Finding a crystal with a chosen band gap among crystals that contain selenium

We have 11 crystals that contain selenium and want one with a band gap of 1.251 eV, give or take 0.080 eV. The band gap is calculated with PBE, using GPAW with local orbitals, for one crystal at a time. Before these calculations, the structures had been relaxed with r2SCAN, which is not the method used for the values here. Here are the candidates together with their known mean atomic mass.

```
candidate            mean atomic mass (u)
MgCdHg8Se10 (P3m1)                    127
Ca8MgCdSe10 (P3m1)                     62
BaSe (rock salt)                      108
Zn4TeSe3 (P-43m)                       78
Mg4ZnSe2S3 (Imm2)                      42
Cs2Ta2Se3S3 (P3m1)                     96
CuSbSe2 (Pnma)                         86
GeSb2Te2Se2 (I-4m2)                   104
Mg3Zn2Cd5Se4S6 (P1)                    64
PbSe (rock salt)                      143
GeBi2Te2Se2 (I-4m2)                   129
```

Among crystals that contain selenium, a higher mean atomic mass has mostly gone with a smaller band gap in earlier results. This tells us where to look first.

The first candidate is Mg4ZnSe2S3, and its band gap comes out as 2.451 eV. That is too high, so we turn to a crystal with a higher mean atomic mass: Cs2Ta2Se3S3, with 96 u. It gives 0.276 eV. Drawing a straight line through the two latest results, we expect the target at a mean atomic mass of about 72 u. We take Zn4TeSe3, at 78 u, and obtain 1.095 eV. To bring the result up, we pick a crystal with a lower mean atomic mass, namely Mg3Zn2Cd5Se4S6 at 64 u. The calculation gives 1.296 eV. That is within the tolerance, so this crystal is the one we wanted.